The task is to find the pressure at which the volume per atom of TaVSe5 (I4mm) reaches 34.5 Å³, within 0.2 Å³, using PBEsol calculations in the unnamed code. The available settings were limited to 0, 1, 2 and 4 GPa.

At 0 GPa, the first run yields 36.1 Å³. With the value too high, the choice of the next setting follows from the fact that pressure lowers the volume per atom. It is 2 GPa, with a result of 34.6 Å³. With this value inside the tolerance, the search stops after two runs.